On the strain along [001] under uniaxial stress required for a given transverse strain in Sn (I4_1/amd)

This page records a search for the strain along [001] under uniaxial stress that brings the transverse strain of Sn (I4_1/amd) to 0.12 % (tolerance 0.03 %), using LDA+SOC as implemented in the unnamed plane-wave code. Runs can be carried out at -1, -0.5, +0.5 and +1 % and at no other settings.

A first calculation at −1 % gives a value of 0.28 %. The result up to this point is too high. Given that a crystal that is stretched in one direction usually shrinks across it, the setting +0.5 % is taken next, and it gives −0.12 %. From a linear estimate based on the last two runs, about −0.40 % is expected to give the target. The calculation is therefore run at −0.5 % and returns 0.14 %. This agrees with the target of 0.12 % within the tolerance, and the search ends after three runs.